The question here is at which biaxial strain in the (0001) plane the band gap of GaIn3Se3S (P3m1) reaches 1.167 eV, within 0.040 eV. We answer it with r2SCAN+D4 calculations in VASP. The structures used here come from an earlier relaxation with PBE+D3(BJ). Only a fixed set of settings is available for runs, namely -4.5, -3, -1.5 and 0 %.

At 0 %, the first calculation gives 0.892 eV. The first run already used the setting at one end of the range, and the result came out too low. That leaves only the settings on one side, so the next run uses -1.5 %, which gives 1.186 eV. The target of 1.167 eV is met within the tolerance, and the search ends here. Interpolated between the runs, exactly 1.167 eV falls at about -1.40 %.